Finding the biaxial strain in the (100) plane that gives AlGaIn2S6 (P1) the wanted volume per atom

Calculations with SevenNet-l3i5 in SevenNet were used to determine the biaxial strain in the (100) plane for which AlGaIn2S6 (P1) reaches a volume per atom of 26.081 Å³, within 0.070 Å³. The available runs are restricted to -1.5, 0, +1.5 and +3 %, and intermediate settings were not computed.

The first run, at +3 %, gives 26.535 Å³.
It is known that stretching a crystal usually gives it more volume. As the value so far is too high, the search turned to +1.5 %, where the result was 26.042 Å³.
This lies within the tolerance around the target of 26.081 Å³, so the search ends after two runs.